**Finding a target minimum direct gap among crystals of space group Pm**

Calculations with PBEsol+D3(BJ) in GPAW are used to identify which of 14 crystals of space group Pm has a minimum direct gap of 0.74 eV, to within 0.04 eV. They are done one candidate at a time. All structures were first relaxed with PBE+D3(BJ), and the calculations were then performed on them.

The mean atomic mass is already known for each candidate and is listed below.

```
candidate     mean atomic mass (u)
In4Se3S                         91
BiSb3Te4Se2                    124
GaIn3Se3S                       85
Sn2SeS3                         69
Bi3SbTe6                       151
Bi2SeS2                        112
Sb4Te4SeS                      111
In2SeS                          85
Ga2In6Se5S3                     82
ZnSnO2                          54
Ga4Se3S                         68
Bi2Sb2Te3Se3                   128
Al4Se3S                         47
CdGeI4                         115
```

Earlier results for crystals of space group Pm show that those with a higher mean atomic mass mostly have a smaller minimum direct gap. This guides the choice of the next candidate. The search opens with GaIn3Se3S. Its minimum direct gap is 0.30 eV. The value is below the target, which points to a lower mean atomic mass. Accordingly, Ga4Se3S (mean atomic mass 68 u) is calculated and gives 0.85 eV. A straight line through the last two results puts the target at a mean atomic mass of about 71 u. Of the remaining candidates, Sn2SeS3 comes nearest (69 u), and it gives 0.77 eV. With this value the target of 0.74 eV is met within the tolerance, and this crystal is taken as the one sought.